Target for Cu2AgPd (P4/mmm): a volume per atom of 13.48 Å³, within 0.01 Å³. I vary the biaxial strain in the (001) plane and calculate each setting with PBEsol in VASP. I can only run the calculations at -1.5, -0.75, 0, +0.75 and +1.5 %.

I start at -0.75 %, which gives 13.45 Å³.

Stretching a crystal usually gives it more volume. With the current value too low, that points me to 0 %, and the run there gives 13.48 Å³. The result matches the target of 13.48 Å³ closely enough, so I end the search.